Calculations with PBEsol in VASP 6.6.1 are used to find the pressure that gives CoRu7 (Im-3m) a mean nearest-neighbour distance of 2.586 Å, with a tolerance of 0.001 Å. Runs are available at 0, 2.5, 5, 7.5 and 10 GPa and at no intermediate or further settings.

At 0 GPa, the first calculation gives 2.592 Å. The result so far is too high. Since pressure usually brings the atoms closer together, the next run used 5 GPa, which gave 2.578 Å.

From the last two runs, a linear estimate gives roughly 2.1 GPa. The next run is therefore at 2.5 GPa, the nearest possible setting, and gives 2.585 Å. This is within the tolerance, so the search ends after three runs.